This section describes a search among 10 crystals of four elements for one whose mean nearest-neighbour distance equals 2.90 Å, within 0.04 Å. Each candidate is calculated individually with PBE in GPAW.

For all candidates, the mean atomic mass is available in advance. The values are as follows.

| candidate | structure | mean atomic mass (u) |
|---|---|---|
| CoIr2RuSi8 | P2/m | 64 |
| HfZn2GeO6 | R3 | 48 |
| Cd3CoAgAu3 | P4mm | 137 |
| InTl2AgCl6 | P-3m1 | 84 |
| NiCu3PtIr | P3m1 | 106 |
| MnFeNi2Ge2 | P-3m1 | 62 |
| SrAl2Cu2O6 | I4/mcm | 33 |
| NaSnHBr2 | P4/mmm | 61 |
| TiWCN | R3m | 64 |
| CdSnTeSe | P4/mmm | 109 |

Previous calculations on crystals of four elements show a tendency for the mean nearest-neighbour distance to be larger when the mean atomic mass is higher. This tendency informs the choice of the next candidate. The first calculation is carried out for MnFeNi2Ge2 and yields a mean nearest-neighbour distance of 2.44 Å. As the result is too low, a candidate with a higher mean atomic mass is taken next. For NiCu3PtIr (106 u), the calculation gives 2.59 Å. This is too low, so a crystal with a higher mean atomic mass is chosen next: Cd3CoAgAu3, with a mean atomic mass of 137 u. It gives 2.88 Å. The target of 2.90 Å is met by Cd3CoAgAu3, which gives 2.88 Å. In total, three runs were required.